## Searching among crystals that contain cadmium for a chosen band gap

Here 12 crystals that contain cadmium are screened for a band gap of 1.527 eV, within 0.060 eV. The band gap of each candidate is computed separately with PBE in GPAW. The formation energy of each candidate is known from earlier calculations. The following table lists these values.

```
candidate   structure  formation energy (eV/atom)
CsYCdTe2Se       Cmcm                       -1.20
LiCdSn       P6_3/mmc                       -0.17
HfCd2SnO6          R3                       -1.90
ZnCdO2         P4/mmm                       -1.04
Zn2CdHgSe4      P-42m                       -0.56
ZnCd2TeSeS       Pmm2                       -0.57
Na2CdSnO4       P-6m2                       -1.34
Cd2Sn2PbS5     I4/mmm                       -0.46
CdCoTe2         P-4m2                       -0.10
Cd6TeSe2S3       P3m1                       -0.59
CaCdCo4O8       F-43m                       -1.28
Cd6Se5S          C2/m                       -0.48
```

The choice of candidates rests on earlier results for crystals that contain cadmium. In these, the band gap is mostly smaller where the formation energy is higher.

The first candidate, Cd2Sn2PbS5, gives 0.000 eV. Being below the target, this calls for a candidate with a lower formation energy. HfCd2SnO6, at -1.90 eV/atom, gives 1.524 eV. This value is within the tolerance. The search thus ends after two runs with this crystal.